The question here is which of 8 crystals that contain lutetium has an effective hole mass of 0.776 mₑ, within 0.060 mₑ. I calculated the effective hole mass for one candidate at a time with LAK in VASP 6.6.1. The crystal structures were relaxed beforehand with a different method, PBEsol. Earlier calculations provide the following values of the minimum direct gap for the candidates.

```json
[
  {"candidate": "LiLu4InS8", "structure": "F-43m", "minimum direct gap (eV)": 1.7},
  {"candidate": "LiLu4GaS8", "structure": "F-43m", "minimum direct gap (eV)": 1.3},
  {"candidate": "Lu2MgO4", "structure": "I4/mmm", "minimum direct gap (eV)": 4.2},
  {"candidate": "LiLu4ScS8", "structure": "F-43m", "minimum direct gap (eV)": 2.7},
  {"candidate": "LuGa2InO6", "structure": "P-3m1", "minimum direct gap (eV)": 3.1},
  {"candidate": "LuYSi2O7", "structure": "C2", "minimum direct gap (eV)": 5.5},
  {"candidate": "LiLu4AlS8", "structure": "F-43m", "minimum direct gap (eV)": 2.0},
  {"candidate": "LuGaO3", "structure": "P6_3/mmc", "minimum direct gap (eV)": 3.9}
]
```

Earlier results show a tendency among crystals that contain lutetium: a larger minimum direct gap mostly goes with a larger effective hole mass. This served as a guide for the choice.

I began with LiLu4AlS8, which gave 0.653 mₑ.

With the result too low, a larger minimum direct gap was called for, and LiLu4ScS8 (2.7 eV) came next, giving 0.789 mₑ.

With this result inside the tolerance, this crystal is the one sought, found after two runs.